# Finding the strain along a shortest lattice vector under uniaxial stress at which BiSbTe3 (single layer) reaches a target mean nearest-neighbour distance

Task: find the strain along a shortest lattice vector under uniaxial stress that gave BiSbTe3 (single layer) a mean nearest-neighbour distance of 3.016 Å, to within 0.001 Å. The calculations were done with PBEsol in GPAW. Calculations were limited to the settings 0, +1, +2 and +4 %.

At 0 %, the first calculation gave 3.006 Å. The result so far was too low. Since stretching a crystal usually moves its atoms apart, the next run used +1 %, which gave 3.009 Å. Drawing a straight line through the last two results, we estimated the target at about +3.3 %. We ran at +4 %, the nearest available setting, and obtained 3.016 Å. With the result inside the tolerance around the target of 3.016 Å, the search finished after three runs.

The following table summarises the runs in the order in which they were done.

| strain (%) | mean nearest-neighbour distance (Å) |
|---|---|
| 0 | 3.006 |
| 1 | 3.009 |
| 4 | 3.016 |